Goal: an effective electron mass of 0.27 mₑ, within 0.01 mₑ, among 10 crystals of space group Pm. The effective electron mass comes from GLLB-SC calculations in GPAW, one candidate at a time. These calculations start from structures relaxed earlier with r2SCAN. The following table shows the band gap of the candidates, as obtained in earlier calculations.

| candidate | band gap (eV) |
|---|---|
| Zn4Cd4Te5Se3 | 1.196 |
| ZnCd3Se4 | 1.499 |
| ZnCd3S4 | 2.512 |
| ScAlGa2N4 | 4.472 |
| Mg3ZnCd4Te5Se3 | 1.894 |
| ZnCd3Te4 | 1.363 |
| Mg2Zn2Cd4Te5Se3 | 1.502 |
| Zn6WMoN8 | 3.484 |
| Cd4TeSeS2 | 1.117 |
| YGaIn2N4 | 1.669 |

Among crystals of space group Pm, the band gap and the effective electron mass have mostly risen together in earlier results: where the band gap is larger, the effective electron mass is usually larger. The search uses this as a guide.

1. I start with ZnCd3Te4, which gives 0.09 mₑ.
2. The result is below the target. I turn to a crystal with a larger band gap, Mg3ZnCd4Te5Se3 (1.894 eV), which gives 0.14 mₑ.
3. A linear estimate from the last two results gives a band gap of about 3.275 eV. The closest remaining candidate is Zn6WMoN8 (3.484 eV). Its result is 1.54 mₑ.
4. Above target. The next choice is ZnCd3S4, with a smaller band gap of 2.512 eV, giving 0.18 mₑ.

Summary after four runs: the search found no crystal. With 0.27 mₑ as the target, the search rule and the results in hand place the wanted band gap between 2.512 eV and 3.484 eV, and no remaining candidate has a value there. The closest result was 0.18 mₑ, for ZnCd3S4.